A screen of crystals that contain germanium for a chosen density

The task is to find, among 16 crystals that contain germanium, a crystal with a density of 10.26 g/cm³ within 0.20 g/cm³. We calculate one candidate after another with SCAN+rVV10, using VASP. We already know the mean atomic mass of all candidates, as the following table shows.

| candidate | mean atomic mass (u) |
|---|---|
| GeSiC2 (P3m1) | 31.2 |
| TaSi3Ge3C (P3m1) | 61.9 |
| Mg2TiGeO6 (C2/m) | 26.5 |
| GeSe (CsCl type) | 75.8 |
| Mg2GeSnAs2P2 (C2) | 56.5 |
| GeTe (P3m1) | 100.1 |
| TiPtGe (half-Heusler) | 105.2 |
| GeSe (P3m1) | 75.8 |
| Si3Ge3PbC (P3m1) | 65.2 |
| ZrSi3Ge3C (P3m1) | 50.7 |
| CdGeSe2 (P4/mmm) | 85.7 |
| Mg2GeSnP4 (I-4) | 45.5 |
| Si3Ge3SnC (P3m1) | 54.1 |
| CoGe2 (fluorite) | 68.1 |
| Mg2GeSnO6 (C2/m) | 33.6 |
| SiGe2Sn (Pmm2) | 73.0 |

The choice follows a trend from earlier results. In crystals that contain germanium, the density is mostly higher when the mean atomic mass is higher.

The first candidate is Si3Ge3PbC, and its density is 5.34 g/cm³. With the result below the target, we turn to a higher mean atomic mass. The candidate TiPtGe has a mean atomic mass of 105.2 u and gives 10.23 g/cm³. The search stops here, after two runs, because this crystal meets the target closely enough.